Which of 11 crystals of space group P6/mmm has an elastic constant C33 of 392.5 GPa, within 10.0 GPa? The elastic constant C33 is calculated for one candidate at a time with PET-OMAD-S in UPET. Before the search begins, the mean nearest-neighbour distance of each candidate is taken from earlier calculations and listed in the table that follows.

| candidate | mean nearest-neighbour distance (Å) |
|---|---|
| TiNbB4 | 1.97 |
| SrLaGe4 | 2.80 |
| NbMoB4 | 1.98 |
| CaSi2 | 2.61 |
| WSe3 | 2.45 |
| YB2 | 2.16 |
| ZrB2 | 2.06 |
| MgB2 | 2.01 |
| CaPt5 | 2.73 |
| LaGa2 | 2.74 |
| YZn5 | 2.63 |

Earlier results for crystals of space group P6/mmm show that those with a larger mean nearest-neighbour distance mostly have a lower elastic constant C33. The next candidate is chosen with this in mind.

For the first candidate, CaSi2, the calculation gives 97.0 GPa. The result is below the target. The search therefore moves to a crystal with a smaller mean nearest-neighbour distance, TiNbB4 (1.97 Å), which gives 394.5 GPa. This crystal is the one that was looked for, so the search ends here.